Among 13 films that contain silicon, I am looking for one with a minimum direct gap of 3.82 eV, within 0.20 eV. I calculate the minimum direct gap one candidate at a time with PBEsol in VASP. Before choosing, I collected the mean nearest-neighbour distance of each candidate from earlier calculations, as shown in the following table.

```
candidate	crystal structure	film	mean nearest-neighbour distance (Å)
CaAl2Si2(11-20)	P-3m1	4.1 Å	2.56
SiS2(110)	I-42d	9.5 Å	2.08
Al2Si2O7(001)	–	9 Å, Al at the surface	1.64
Sc2Si2O7(110)	C2/m	5.1 Å	1.71
SrCaSi(001)	Pnma	9.0 Å	3.01
SiGeN2O(001)	P2_1	14.4 Å	1.70
NbSiC2(11-20)	P6_3mc	6.4 Å	1.88
Cd2Si2SbP3(11-20)	–	8 Å, Sb at the surface	2.33
HfSiC2(11-20)	P3m1	6.7 Å	1.90
Rb2SiF6(110)	Fm-3m	11.9 Å	1.97
Si3GeC2(100)	Imm2	6.4 Å	1.92
MgSiAs2(110)	I-42d	10.5 Å	2.39
MgSiN2(010)	Pna2_1	9.7 Å	1.79
```

Earlier results for films that contain silicon show that those with a larger mean nearest-neighbour distance mostly have a smaller minimum direct gap, and I used this to guide my choice. I started with CaAl2Si2(11-20). Its minimum direct gap comes out as 0.88 eV. The value is below the target. I therefore chose Si3GeC2(100), with its smaller mean nearest-neighbour distance of 1.92 Å, and got 0.56 eV. The result for Si3GeC2(100) moved away from the target, against the rule of thumb, so the mean nearest-neighbour distance is not all that counts. I continue the search. Since the result is too low, I moved to Al2Si2O7(001), whose mean nearest-neighbour distance is smaller at 1.64 Å. The result is 4.81 eV. A straight line through the last two results puts the target at a mean nearest-neighbour distance of about 1.71 Å. Of the remaining candidates, Sc2Si2O7(110) comes nearest (1.71 Å), and it gives 3.73 eV. With this result, I have found the crystal I was looking for, after four runs.